Finding the pressure that gives CaMnO3 (cubic perovskite) a chosen lattice parameter a

For CaMnO3 (cubic perovskite), the pressure is to be found at which the lattice parameter a comes to 3.691 Å ± 0.002 Å. Each setting is calculated with PBEsol in Quantum ESPRESSO 7.5. The possible settings for a run are limited to 0, 2.5, 5 and 7.5 GPa, so the answer has to be found among these values.

The first run, at 0 GPa, gives 3.706 Å.

The present result is too high, and pressure usually shortens the lattice parameters. This points to 2.5 GPa as the next setting. There the value comes out at 3.691 Å.

The deviation from the target is now within the tolerance. The search therefore ends after two runs.